# Search over biaxial strain in the (010) plane for a specified mean nearest-neighbour distance of WS3 (Imma)

This memo sets out a search for the biaxial strain in the (010) plane giving WS3 (Imma) a mean nearest-neighbour distance of 2.3245 Å within 0.0010 Å, using GFN1-xTB calculations in tblite. Runs are limited to -1, 0, +1 and +2 %, and no intermediate settings are available.

The first run, at 0 %, gives 2.3271 Å. The result exceeds the target, but one run cannot show the trend. A second run at +1 % gives 2.3217 Å. The search ends without a match. Settings 0 % and +1 % are adjacent and bracket the target of 2.3245 Å, yet both fall outside tolerance. 0 % comes closest with 2.3271 Å, and linear interpolation places the target at roughly +0.5 %.